This search determines the biaxial strain in the (0001) plane that brings the strain normal to the plane of In5BP2N4 (P3m1) to 1.064 % (tolerance 0.100 %). Each run is a PBEsol calculation in VASP. Runs are available only at -2, -1, +1 and +2 %.

We begin at +2 % and obtain −1.104 %. The last result is too low. Given that a crystal that is stretched in a plane usually gets thinner across it, the search continues with +1 %. The result there is −0.560 %.

A straight line through the last two runs reaches the target at about −2.0 %. The nearest available setting, −2 %, gives 1.081 %. This meets the target of 1.064 % within the allowed deviation. No further runs are needed.